At what biaxial strain in the (10-10) plane does the density of ZrB2 (P6/mmm) reach 6.24 g/cm³, to within 0.01 g/cm³? In this example we answer that question with PBEsol calculations in VASP 6.6.1. You cannot pick any setting you like, though. A run can be carried out at -1, -0.5, 0, +0.5 and +1 % only.

Our first calculation is at 0 %. The result is 6.19 g/cm³. So far the value is too low. Since stretching a crystal usually lowers its density, the next setting to try is −1 %, which gives 6.30 g/cm³.

A straight line through the last two runs reaches the target at about −0.45 %. The nearest setting available is −0.5 %, which gives 6.24 g/cm³. This is near enough to 6.24 g/cm³, so we stop after three runs.